The share of I replaced by Cl required for a target mean nearest-neighbour distance in K2ReI6 (Fm-3m)

The aim was to find the share of I replaced by Cl for which the mean nearest-neighbour distance of K2ReI6 (Fm-3m) equals 2.700 Å within 0.020 Å. All runs used PBE in GPAW 26.7.0. Calculations are available only at the following settings: 0, 33.3, 50, 83.3 and 100 %.

We began at 50 %, which yields 2.804 Å. This lies above the target. A second run at 100 %, needed to determine the direction of change, yields 2.632 Å. The straight line through the last two points meets the target at roughly 80 %. We therefore ran 83.3 %, the nearest available setting, and obtained 2.696 Å. With the target of 2.700 Å reproduced within the tolerance, the search is complete.